Screening crystals of space group Imm2 for one particular volume per atom

Among 15 crystals of space group Imm2, we look for a volume per atom of 13.9 Å³, within 0.6 Å³. Calculations with LDA in SIESTA 5.4.2 handle one candidate at a time.

Before any calculation, the mean atomic mass of every candidate is at hand:

```
candidate     mean atomic mass (u)
Al2In3Sb3As2                  91.4
GaIn2As2P                     80.0
Nb2TeS3                       68.3
Mg2CdWO6                      44.1
GaIn4As4P                     86.0
Ta3NbS8                       74.4
VNiPt                        101.6
YScAlN3                       33.8
BaSrPb2O6                     73.5
Ge3C2                         48.4
Nb3WTe8                      123.6
Nb2VSnO8                      40.3
W2Te3Se                      138.2
Zn5TeSe2S2                    67.7
Al4GaN5                       24.8
```

Among crystals of space group Imm2, a higher mean atomic mass usually goes with a larger volume per atom. The search uses this as a guide.

First up is GaIn4As4P, with a result of 26.2 Å³.

That is too high, so the next candidate should have a lower mean atomic mass. The choice is Al4GaN5, whose mean atomic mass is 24.8 u. It gives 10.4 Å³.

Drawing a straight line through the last two results suggests a mean atomic mass of about 38.4 u. Next is Nb2VSnO8, which comes nearest with 40.3 u. It returns 11.3 Å³.

A linear estimate from the last two results points to a mean atomic mass near 85.1 u. The closest remaining candidate is GaIn2As2P, with 80.0 u. Its result is 25.0 Å³.

Following a straight line through the last two points leads to a mean atomic mass of about 47.8 u. Among the remaining crystals, Ge3C2 is closest, at 48.4 u. It yields 13.7 Å³.

It lies within the tolerance, so this is the crystal that was sought. The search took five runs.